Which of 9 crystals of the WC type that contain ruthenium has a minimum optical phonon frequency of 123.7 cm⁻¹, to within 5.0 cm⁻¹? The minimum optical phonon frequency is calculated with PBEsol in VASP 6.6.1, one candidate at a time.

Values of volume per atom for the candidates come from earlier calculations and are given below.

```
candidate  volume per atom (Å³)
AlRu                       13.7
RuMo                       14.3
RuSi                       13.1
AgRu                       14.9
MgRu                       15.0
CuRu                       12.6
AuRu                       15.2
IrRu                       13.7
RuW                        14.6
```

Among crystals of the WC type that contain ruthenium, a larger volume per atom has mostly gone with a lower minimum optical phonon frequency in earlier results. The search uses this as a guide, within crystals of the WC type that contain ruthenium.

Starting with AgRu, the result is 90.3 cm⁻¹.

The result falls short. Choosing a smaller volume per atom leads to RuMo (14.3 Å³), which gives 140.3 cm⁻¹.

On a linear estimate the target needs a volume per atom of about 14.5 Å³. Among the remaining candidates, RuW is closest at 14.6 Å³. Its result is 121.8 cm⁻¹.

This crystal is the one sought. The search is complete after three runs.